## Finding the share of Si replaced by Ge that gives SiC (zinc blende) the lattice parameter a we want

For SiC (zinc blende), we look for the share of Si replaced by Ge that brings the lattice parameter a to 4.54 Å, within 0.01 Å. Each run uses MACE-MPA-0+D3(BJ) in MACE. The runs are limited to 0, 25, 50, 75 and 100 %, and nothing in between.

The first run, at 100 %, gives 4.59 Å.

Starting at an end of the range, we get a value that is too high. That leaves one direction to search in. 50 % comes next and gives 4.47 Å.

The linear estimate from the last two runs puts the target at about 79 %. So we go to 75 %, the nearest setting we have, which gives 4.54 Å.

We are within the tolerance now, so we can stop. In total it takes three runs.